Determining the biaxial strain in the (001) plane that yields a target in-plane stress in NaIO4 (I4_1/a)

For NaIO4 (I4_1/a), the biaxial strain in the (001) plane is to be found at which the in-plane stress equals -1.2 GPa within 0.2 GPa. To this end, a series of calculations is performed in CP2K 2026.2 with optB88-vdW. Runs were possible at -3, -1.5, +1.5 and +3 % only, and the discussion below is confined to these settings.

Beginning at +3 %, the first run returns 2.0 GPa. At +1.5 %, the calculation gives 1.1 GPa. This setting was selected because the preceding value was too high and because more stretching needs more tensile stress. Drawing a straight line through the two most recent results, the target would be met at approximately -2.3 %. The calculation is therefore made at -3 %, the nearest available setting, and gives -2.5 GPa. A linear estimate based on the last two runs places the target near -1.4 %. The closest setting that can be used is -1.5 %, and there the result is -1.1 GPa. The result agrees with the target of -1.2 GPa to within the tolerance, so no further runs are required.